Here the candidates are 10 crystals of four elements, and the target is an effective electron mass of 0.147 mₑ within 0.010 mₑ. We compute it with RPBE in GPAW for one crystal at a time. Previous calculations have already given the band gap of all candidates, summarised below.

| candidate | structure | band gap (eV) |
|---|---|---|
| NaAgPdH4 | I-4m2 | 0.4 |
| AlGaIn2O6 | P-6m2 | 1.5 |
| LaAl2BiO6 | Fm-3m | 2.1 |
| Li4Zn4AsP3 | P-43m | 1.1 |
| LaScAl2O6 | Fm-3m | 1.7 |
| Ba2TiSnO6 | Fm-3m | 2.5 |
| Al5GaAs3P3 | Pmm2 | 1.4 |
| Mg3SiGe2N6 | P31m | 0.3 |
| Al4SbAs2P | Pm | 0.9 |
| Al2InSbP2 | I-4m2 | 0.9 |

Among crystals of four elements, a larger band gap has so far mostly gone with a larger effective electron mass. This guides the choice of the next candidate.

Our first candidate, NaAgPdH4, gives 0.326 mₑ. That is too high, so the next candidate has a smaller band gap: Mg3SiGe2N6, with 0.3 eV. It gives 0.150 mₑ. We have found the crystal we were looking for, after two runs.